The task was to find, by calculation with LDA in Quantum ESPRESSO 7.5, the biaxial strain in the (001) plane at which GaInP2 (P-4m2) has a band gap of 0.84 eV within 0.01 eV. These values were computed on structures that had already been relaxed with PBEsol. Keep in mind that we can run it at -2.4, -1.2, 0, +1.2 and +2.4 %, and at no other setting.

I started at 0 %, which gave 0.77 eV. This is below the target, but a single run doesn't show which way to move. A second run at +2.4 % gave 0.67 eV. Drawing a straight line through the last two results puts the target at roughly −1.7 %. The closest setting I could use was −1.2 %, and it gave 0.81 eV. Going by a straight line through the last two points, the target should be reached near −2.0 %. The nearest available setting, −2.4 %, gave 0.84 eV. This result is close enough to 0.84 eV, so no further runs are needed. The search took four runs in total.

Here are all the runs described above, in the order I made them.

```
strain (%)	band gap (eV)
0	0.77
2.4	0.67
-1.2	0.81
-2.4	0.84
```